We search 8 films that contain cobalt for a density of states at the Fermi level of 0.66 states/eV per atom. The tolerance is 0.04 states/eV per atom. Candidates are calculated one at a time with PBEsol in the unnamed plane-wave code.

The following table lists the mean nearest-neighbour distance of the candidates. All values come from earlier calculations.

```
candidate      crystal structure    film  mean nearest-neighbour distance (Å)
CoPdSi2(001)                P2_1  13.8 Å                                 2.33
MnFe2Co(110)              P4/mmm   3.9 Å                                 2.35
Co2NiSi6(100)             I4/mmm   5.6 Å                                 2.28
Co3Se4(001)                 C2/m   5.3 Å                                 2.18
VCoCu(010)                  Imm2   7.0 Å                                 2.41
CoNiB2(100)               Pmn2_1   4.5 Å                                 1.91
CoRh(010)                   Amm2   7.4 Å                                 2.44
CoB(001)                    Pnma   7.8 Å                                 1.90
```

For films that contain cobalt, mean nearest-neighbour distance and density of states at the Fermi level tend to rise together. A larger mean nearest-neighbour distance mostly means a higher density of states at the Fermi level. This trend steers the search. The search begins with CoNiB2(100), which gives 0.71 states/eV per atom. Too high. The next choice is CoB(001), whose mean nearest-neighbour distance is smaller, at 1.90 Å. Its result is 0.65 states/eV per atom. That crystal meets the target of 0.66 states/eV per atom. The search ends after two runs.